**Mo2TeSeS2 (P3m1): reaching a target strain normal to the plane by varying the biaxial strain in the (0001) plane**

The task is to find the biaxial strain in the (0001) plane at which Mo2TeSeS2 (P3m1) has a strain normal to the plane of 1.5 %. A deviation of 0.1 % is allowed. Each run uses LDA in SIESTA 5.4.2. Only a fixed set of settings is available. These are -3, -1.5, +1.5 and +3 %.

At +1.5 %, the first run gives -0.7 %. The result so far is too low. We know that a crystal that is stretched in a plane usually gets thinner across it. So the next run uses -1.5 %. It gives 0.7 %. A straight line through the last two runs reaches the target at about -3.2 %. The nearest available setting is -3 %. It gives 1.4 %. The tolerance is met. The search took three runs in total.